Using UPET 0.3.1 with PET-MAD-S 1.6, runs at several values of the biaxial strain in the (100) plane are made until the mean nearest-neighbour distance of Al6Ni3PtRh2 (Pmm2) is within 0.0020 Å of 2.5483 Å. Runs are available only at the following settings: 0, +1.5, +3 and +4.5 %.

The search starts at 0 %, which gives 2.5371 Å.

Going to +1.5 % is the natural next step, because the value is too low and stretching a crystal usually moves its atoms apart. The run at +1.5 % gives 2.5472 Å. This is close enough to 2.5483 Å, so no further runs are needed.